This search varies the biaxial strain in the (001) plane for Ag5Cl4F (I4/mmm) until its band gap comes within 0.01 eV of 0.50 eV. Each run uses vdW-DF2 in SIESTA. A prior relaxation with r2SCAN supplies the structures used here. Runs are possible only at -1.2, 0, +1.2 and +2.4 %.

The first try uses 0 % and yields 0.55 eV. The value lies above the target, and a single point gives no direction. We therefore try +1.2 % and get 0.60 eV. The last two runs, joined by a straight line, point to about −1.2 %. The next run, at −1.2 %, the nearest available setting, gives 0.50 eV. The result is close enough to the target of 0.50 eV. The search stops here.

Here are the runs, listed in the order in which they were carried out.

\begin{tabular}{lr}
\hline
strain (\%) & band gap (eV) \\
\hline
0 & 0.55 \\
1.2 & 0.60 \\
-1.2 & 0.50 \\
\hline
\end{tabular}